Using LDA in VASP 6.6.1, we compute the minimum optical phonon frequency of 13 crystals that contain zinc one by one until a candidate reaches 34 cm⁻¹ within 3 cm⁻¹.

Earlier calculations provide the bulk modulus of each candidate, listed in the following table.

| candidate | structure | bulk modulus (GPa) |
|---|---|---|
| MgZn2Se3 | P3m1 | 63 |
| ZnHg2Te3 | Imm2 | 49 |
| ZnSnO3 | C2/m | 140 |
| Zn4Te3Se | P-43m | 58 |
| ZnCdTe2 | R3m | 50 |
| CaZnO2 | P3m1 | 109 |
| MgZnSe2 | P6_3mc | 60 |
| MgZn2O3 | P3m1 | 151 |
| ZnCdTe2 | P-4m2 | 50 |
| ZnCdO2 | P3m1 | 130 |
| ZnGeN2 | R-3m | 231 |
| ZnSnN2 | P2_1/c | 147 |
| Mg2ZnO3 | P-3m1 | 186 |

In earlier results for crystals that contain zinc, crystals with a higher bulk modulus mostly show a higher minimum optical phonon frequency. The search relies on this trend. ZnCdO2 comes first, with a calculated minimum optical phonon frequency of 61 cm⁻¹. Since the result is too high, the next candidate has a lower bulk modulus. MgZnSe2 (60 GPa) gives 35 cm⁻¹. This makes it the crystal sought, and the search stops here.